Using SCAN in GPAW, we search for the share of S replaced by Te at which the band gap of GeS (single layer) lies within 0.06 eV of 1.28 eV. We start from structures that had already been relaxed with PBE. The setting cannot be varied freely here, because results can be obtained at 0, 25, 50, 75 and 100 % and at no other values.

We begin at 100 % and obtain 0.90 eV. With the first setting taken from one end of the range, the value it gives is too low, and so the search can only continue in one direction. Moving on to 50 %, we obtain 1.06 eV. Since the last step helped but fell short, we go on to 25 %, which gives 1.30 eV. The result lies within the tolerance, and the search for 1.28 eV is complete after three runs. An interpolation between the runs places the exact value of 1.28 eV at about 27.1 %.

To close the exercise, the table below summarizes each run in the sequence in which it was made.

| share replaced (%) | band gap (eV) |
|---|---|
| 100 | 0.90 |
| 50 | 1.06 |
| 25 | 1.30 |